The question addressed here is which of 11 crystals that contain boron has a Young's modulus of 66 GPa, within 5 GPa. The Young's modulus is calculated with PBE+D3(BJ) in VASP, one candidate at a time.

For each candidate, the formation energy has been obtained in earlier calculations. These values are as follows.

```
candidate	formation energy (eV/atom)
B4PN3 (P-6m2)	-0.26
InBSbN (P-6m2)	0.68
GaBP2 (R3m)	-0.16
InBAsN (P-6m2)	0.51
InBPN (R3m)	-0.20
Al2GaB3As3N3 (P-62m)	-0.06
Al2GaB3P3N3 (P-62m)	-0.33
AlGa2B3As3N3 (P-62m)	0.06
B2PN (C2/m)	-0.25
B2PN (Cm)	-0.40
AlGa2B3P3N3 (P-62m)	-0.20
```

The choice is guided by earlier results for crystals that contain boron, in which those with a higher formation energy mostly have a lower Young's modulus.

A first calculation for B2PN (C2/m) yields 157 GPa. The result lies above the target. Moving to a higher formation energy, the next candidate is InBAsN, at 0.51 eV/atom, and it gives 66 GPa. The result matches the target of 66 GPa, so this is the crystal that was looked for.